Screening of crystals that contain indium with respect to minimum optical phonon frequency

For a set of 16 crystals that contain indium, a candidate with a minimum optical phonon frequency of 53 cm⁻¹, within 4 cm⁻¹, was sought. The calculations were performed with GPAW 26.7.0 and LDA, one candidate at a time.

For each candidate, the bulk modulus obtained in earlier calculations is summarized in the table below.

```
candidate,structure,bulk modulus (GPa)
HfInAg2,Heusler,137.96
InAsO4,I4_1/a,177.01
In3SbP2,P3m1,61.14
GaIn2Sb3,Imm2,50.55
AlIn2As2P,Cm,69.86
In2BAsP2,I-4m2,85.53
AlIn2SbAs2,P3m1,58.63
InN,wurtzite,147.76
NaInF4,R-3m,77.38
ScInN2,R-3m,211.52
InP,wurtzite,71.83
GaInP2,P3m1,79.78
InBP2,P-4m2,106.82
In4SbAs2P,P-42m,58.91
AlGaInAs3,P3m1,70.03
In4SbP3,P-43m,61.99
```

For crystals that contain indium, earlier results indicate that the minimum optical phonon frequency is mostly higher when the bulk modulus is higher. This relation was applied in selecting the candidates. The search was started with GaInP2, giving 60 cm⁻¹. The result lay above the target. Accordingly, a candidate with a lower bulk modulus was selected, namely AlGaInAs3 (70.03 GPa), which gave 45 cm⁻¹. A straight line through the last two results put the target at a bulk modulus of about 75.23 GPa. Of the candidates left, NaInF4 came nearest, at 77.38 GPa, and gave 121 cm⁻¹. Since the value exceeded the target, InP, with a lower bulk modulus of 71.83 GPa, was calculated next, yielding 51 cm⁻¹. This crystal matches the target of 53 cm⁻¹ within the tolerance and was accordingly taken as the result of the search.